At which strain along [110] under uniaxial stress does the transverse strain of Pt2Si (I4/mmm) come to −0.40 %, within 0.08 %? We find out with PET-OMat-S in UPET 0.3.1. The runs exist for -2, -1, +1 and +2 %, and for no other settings.

At +2 % the calculation gives −0.95 %.

Our current result is too low. Because a crystal that is stretched in one direction usually shrinks across it, we choose −1 % next. That run gives 0.31 %.

We draw a straight line through the last two results. It hits the target near +0.7 %. We run at +1 %, the closest setting, and get −0.39 %.

We are within the tolerance now, and the search stops after three runs.